Among 13 crystals that contain gallium, the one with an elastic constant C12 of 134.38 GPa, within 5.00 GPa, was sought. The elastic constant C12 was calculated for one candidate at a time with MACE-MPA-0 in MACE 0.3.16.

The mean nearest-neighbour distance of each candidate, as known from earlier calculations, is listed in the following table.

\begin{tabular}{lr}
\hline
candidate & mean nearest-neighbour distance (Å) \\
\hline
Ti2GaCuSe6 (R3) & 2.5024 \\
Sc2GaInSe6 (P-6m2) & 2.6511 \\
Th2GaH4 (I4/mcm) & 2.2497 \\
TiGaP (P-62m) & 2.5587 \\
GaCuO2 (P-6m2) & 2.0547 \\
YGaO3 (cubic perovskite) & 2.0798 \\
ScAlGa2O6 (R-3) & 1.9388 \\
MgGa2Sb2 (R-3m) & 2.7187 \\
AlGa2AsN2 (P3m1) & 2.0407 \\
NaSrGa6 (P4/mmm) & 3.0246 \\
Ga6As3P2N (P3m1) & 2.3185 \\
MgGa6Pd (P4/mmm) & 2.6263 \\
AlGa2InSb4 (P3m1) & 2.7039 \\
\hline
\end{tabular}

Among crystals that contain gallium, a larger mean nearest-neighbour distance has been found in earlier results to go mostly with a lower elastic constant C12, and the choice of candidates was guided accordingly. The search was begun with YGaO3, for which 124.07 GPa was obtained. This result is too low, so a candidate with a smaller mean nearest-neighbour distance was taken next: AlGa2AsN2, with a mean nearest-neighbour distance of 2.0407 Å. It gave 62.76 GPa. Against the rule of thumb, AlGa2AsN2 led away from the target. The mean nearest-neighbour distance is thus not the sole factor, and further candidates were considered. As the value fell short of the target, ScAlGa2O6, whose mean nearest-neighbour distance is smaller at 1.9388 Å, was calculated next and gave 133.00 GPa. Since the result corresponds to the target of 134.38 GPa, this crystal was taken as the one sought.